A wanted density for BaZrO3 (cubic perovskite): finding the right strain along [111] under uniaxial stress

The task is to find the strain along [111] under uniaxial stress at which BaZrO3 (cubic perovskite) has a density of 6.369 g/cm³, within 0.006 g/cm³. For this, calculations are made with LDA in SIESTA 5.4.2. Calculations can be run only at the following settings: -2, -1, 0, +1 and +2 %.

First, the calculation is run at 0 %, giving 6.422 g/cm³. The result obtained so far is too high. This can be corrected by using the fact that stretching a crystal usually lowers its density. On that basis +2 % is chosen, giving 6.366 g/cm³. This is within the tolerance, so the search is complete.